We want to find the strain along [001] under uniaxial stress at which the transverse strain of Al2SiO5 (P-1) reaches 0.38 %, within 0.07 %. We answer this with calculations using PBEsol in VASP. The runs are limited to -3, -1.5, +1.5 and +3 %.

We begin with a run at +3 %. It gives -0.68 %. The value so far is too low. We know that a crystal that is stretched in one direction usually shrinks across it. So the next run used -1.5 %. It gave 0.37 %. That is close enough to the target of 0.38 %. The search stops here.